Finding the biaxial strain in the (001) plane that gives NbVO5 (Pm) its wanted band gap

For NbVO5 (Pm), we search for the biaxial strain in the (001) plane that yields a band gap of 0.845 eV within 0.009 eV, running PBEsol calculations in VASP. Only the settings -0.8, 0, +0.8 and +1.6 % enter the calculations, so the answer must come from among them.

The search starts at 0 %, where the result is 0.938 eV. We need a second point to find the direction, as the result is too high. At -0.8 %, the calculation yields 1.043 eV. A straight line through the last two runs reaches the target at about +0.71 %. The nearest available setting is +0.8 %, and it gives 0.863 eV. We continue in the same direction to +1.6 %, since the last step did not go far enough. It gives 0.816 eV. The target of 0.845 eV falls between the results for +0.8 % and +1.6 %, and no setting lies between these two. Neither result is within the tolerance. The best available choice is +0.8 %, with 0.863 eV, while a straight line between the two results reaches the target at about +1.11 %.

The next table sets out each of these runs in the order in which they were performed.

```
strain (%)  band gap (eV)
0                   0.938
-0.8                1.043
0.8                 0.863
1.6                 0.816
```